### Share of O replaced by Se required for a target volume per atom in CaO (rock salt)

At which share of O replaced by Se does the volume per atom of CaO (rock salt) reach 21.8 Å³, within 0.6 Å³? Calculations with LDA in SIESTA answer this. Runs are available only at 0, 25, 50, 75 and 100 %.

Starting at 50 % gives a value of 19.4 Å³. With the result too low and only one run so far, a second is made at 75 %: 22.0 Å³. This meets the target of 21.8 Å³ within the tolerance, and the search stops after two runs. The runs, interpolated, put exactly 21.8 Å³ at about 73.1 %.